# Selecting a crystal by density from a set of crystals that contain nitrogen

Which of 14 crystals that contain nitrogen has a density of 4.1 g/cm³, to within 0.4 g/cm³? We calculate the density for one candidate at a time, using PBE in VASP.

Each candidate is listed below together with its mean atomic mass, which is known beforehand.

| candidate | structure | mean atomic mass (u) |
|---|---|---|
| C4N | Cmmm | 12 |
| Al4N3 | P3m1 | 21 |
| Zn2Si2N | Cmmm | 40 |
| TaN | Pmmn | 97 |
| Hf2NO | P4/mmm | 97 |
| TaAl3N4 | Pm-3m | 40 |
| ZnSi2N | P3m1 | 34 |
| Al2InN3 | P3m1 | 35 |
| HoMoN2 | P-6m2 | 72 |
| SiN | Pnnm | 21 |
| VAl4N5 | C2/c | 23 |
| BN | Fddd | 12 |
| Al2BN3 | P4/mmm | 18 |
| Mg2Ge2N | P4mm | 42 |

To guide the choice, we use what earlier results for crystals that contain nitrogen show, namely that a higher mean atomic mass usually comes with a higher density. We start with SiN, for which the calculation gives 2.7 g/cm³. That falls short, so we pick a candidate with a higher mean atomic mass, namely ZnSi2N (34 u), which yields 4.2 g/cm³. This crystal is therefore the one we were looking for.